Tuning Bi3SbTe6 (single layer) to a set lattice parameter b through the share of Te replaced by Se

Question: at which share of Te replaced by Se does the lattice parameter b of Bi3SbTe6 (single layer) reach 7.457 Å, within 0.020 Å? Calculations with LDA in CP2K 2026.2 answer it. Runs are available only at 0, 33.3, 50, 83.3 and 100 %.

The first run is at 50 %. It gives 7.204 Å. The value is below the target. With one run the direction is not known, so the second run is at 83.3 %. Result: 7.099 Å. Moving in that direction does not help. At 33.3 %, on the other side, the result is 7.305 Å. The value moved the right way, not far enough. Going on to 0 % gives 7.454 Å. This meets the target of 7.457 Å. No further runs.